Which of 10 films with (11-20) faces has a surface energy of 0.68 J/m², within 0.05 J/m²? The surface energy is calculated with PBE in VASP 6.6.1, one candidate at a time. Below is the mean nearest-neighbour distance of each candidate, taken from earlier calculations.

| candidate | crystal structure | film | mean nearest-neighbour distance (Å) |
|---|---|---|---|
| MgGaInO4(11-20) | R3m | 6.8 Å | 1.9677 |
| ScGaAu(11-20) | P6_3mc | 8.9 Å | 2.6907 |
| RbLaO2(11-20) | R-3m | 5.6 Å | 2.4765 |
| CdHg(11-20) | R-3m | 3.5 Å | 3.0732 |
| InPdSn(11-20) | P3m1 | 8.6 Å | 2.6901 |
| Al4C3(11-20) | R-3m | 5.0 Å | 1.9593 |
| ScInN2(11-20) | R-3m | 9.9 Å | 2.1714 |
| NaCoO2(11-20) | R-3m | 8.8 Å | 1.9996 |
| AlB2SbP2(11-20) | P3m1 | 5.4 Å | 2.0311 |
| TaNbC2(11-20) | P-6m2 | 7.4 Å | 2.0865 |

For films with (11-20) faces, earlier results link the mean nearest-neighbour distance to the surface energy: where the mean nearest-neighbour distance is larger, the surface energy is mostly lower. The choice of candidates follows this.

The first candidate is ScInN2(11-20), with a surface energy of 1.90 J/m². The target lies below this value, so ScGaAu(11-20), at a larger mean nearest-neighbour distance of 2.6907 Å, is calculated next: 1.34 J/m². With the value too high, the next candidate is CdHg(11-20), with a larger mean nearest-neighbour distance (3.0732 Å). It yields 0.29 J/m². Closest result: CdHg(11-20), with 0.29 J/m². According to the results and the search rule, the wanted mean nearest-neighbour distance lies between 2.6907 Å and 3.0732 Å. None of the untried candidates has a value there.